# ScTi3N4 (Pm-3m): finding the right biaxial strain in the (001) plane for a target volume per atom

Looking for the biaxial strain in the (001) plane that puts the volume per atom of ScTi3N4 (Pm-3m) at 9.69 Å³ to within 0.03 Å³, using PBE calculations in VASP. The available settings are limited to -2, -1, 0, +1 and +2 %, and the answer must be sought among these.

We started at 0 % and got 10.01 Å³.

With the value too high and knowing that stretching a crystal usually gives it more volume, we step over to -1 %. That run gives 9.86 Å³.

A straight line through the last two runs hits the target at about -2.1 %. The nearest available setting is -2 %, which gives 9.70 Å³.

This falls within the tolerance of the target, and the search ends after three runs.